Searching crystals that contain lithium for a given volume per atom

Which of these 11 crystals that contain lithium has a volume per atom of 16.682 Å³? We accept anything within 0.300 Å³ and check candidates one by one with SevenNet-l3i5 calculations in SevenNet 0.13.0.

Here is the mean atomic mass of each candidate, known before the search starts.

| candidate | structure | mean atomic mass (u) |
|---|---|---|
| KLiTa2O6 | Cmmm | 50.39 |
| LiAg2Ge | Heusler | 73.83 |
| LiAu2 | CdI2 type | 133.63 |
| LiAuB2C2 | P-3m1 | 41.59 |
| Na3LiB4O8 | P1 | 15.45 |
| Li2YInO4 | I-4m2 | 35.20 |
| KLiNb2O6 | R32 | 32.78 |
| RbLiSe | half-Heusler | 57.13 |
| LiPbOF | P4/nmm | 62.28 |
| LiTi2SbS6 | R3 | 41.68 |
| Li7InO4 | C2/m | 18.95 |

We can use a trend from earlier results: among crystals that contain lithium, the mean atomic mass and the volume per atom mostly rise together. So when the volume per atom should be larger, we pick a candidate whose mean atomic mass is higher.

The first candidate is Na3LiB4O8, which gives 12.694 Å³.

This is below the target. The next crystal is KLiNb2O6, whose mean atomic mass of 32.78 u is higher. It gives 12.557 Å³.

KLiNb2O6 doesn't follow the rule of thumb, since its result lies further from the target. So there is more to it than the mean atomic mass. As the result falls short of the target, KLiTa2O6, with a higher mean atomic mass of 50.39 u, is calculated next and gives 12.708 Å³.

With the value below the target, LiPbOF is tried next for its higher mean atomic mass of 62.28 u. The result is 13.283 Å³.

The linear estimate from the last two results is a mean atomic mass of about 132.57 u. We take LiAu2 (133.63 u), the closest one left, and get 16.738 Å³.

This result is close enough to 16.682 Å³, which makes it the crystal we were after.